Adjustment of the strain along [0001] under uniaxial stress for a chosen mean nearest-neighbour distance of CdS (wurtzite)

I searched for the strain along [0001] under uniaxial stress at which the calculated mean nearest-neighbour distance of CdS (wurtzite) equals 2.5314 Å within 0.0004 Å. All runs used AM05 in VASP. I could run the calculations only at the following settings: -2, -1, 0, +1 and +2 %.

A first run at -2 % resulted in 2.5284 Å.

The last result was too low, and because stretching a crystal usually moves its atoms apart, the following run used -1 %. It returned 2.5304 Å.

That step moved toward the target without reaching it. The next run, further on at 0 %, gave 2.5326 Å.

The search ended without a match. The target of 2.5314 Å falls between the results for the neighbouring settings -1 % and 0 %, but both lie outside the tolerance. I report -1 % as the closest, at 2.5304 Å, and linear interpolation places the target near -0.5 %.